Among 16 crystals that contain selenium, a crystal with a Fermi velocity of 2.10 ×10⁵ m/s ± 0.20 ×10⁵ m/s is sought. Candidates are calculated one by one with PBE in FLEUR. The calculations used structures previously relaxed with PBEsol.

The following table gives the mean atomic mass, known beforehand, for every candidate.

```
candidate          mean atomic mass (u)
MoSe3 (ReO3 type)                    83
VSe (wurtzite)                       65
AgSe3 (P4/mmm)                       86
ZnCdSe2 (R-3m)                       84
CdSe (rock salt)                     96
LaSe (rock salt)                    109
Cr2SeO (R-3m)                        50
V2SeS (P-6m2)                        53
CrFeSe2 (P-3m1)                      66
Cd2TeSe (R-3m)                      108
Nb2SeS (P-6m2)                       74
CuSe (wurtzite)                      71
KTiSe2 (R3m)                         61
HgPbTeSe (R3m)                      154
MnSe (NiAs type)                     67
FeNiSe2 (P-3m1)                      68
```

Among crystals that contain selenium, a higher mean atomic mass mostly goes with a higher Fermi velocity, according to earlier results. The choice of the next candidate follows this trend. The search begins with FeNiSe2, for which the calculated Fermi velocity is 2.58 ×10⁵ m/s. The value is above the target. The next candidate, KTiSe2, has a lower mean atomic mass (61 u) and gives 2.00 ×10⁵ m/s. This meets the target within the tolerance, and the search among the crystals ends here.